The strain along [1-100] under uniaxial stress at which MoAsI (R3m) reaches the wanted density

For MoAsI (R3m), we want a density of 7.63 g/cm³ (within 0.01 g/cm³) and ask which strain along [1-100] under uniaxial stress gives it. Calculations with PBE+D3(BJ) in GPAW were used to find out. Our choice was restricted to the settings we could actually run, which were -1, 0, +1 and +2 %.

At 0 %, the result is 7.72 g/cm³.

Since stretching a crystal usually lowers its density and our value was too high, it made sense to try +2 % next. That run gave 7.63 g/cm³.

That is within the tolerance, so the search stops here.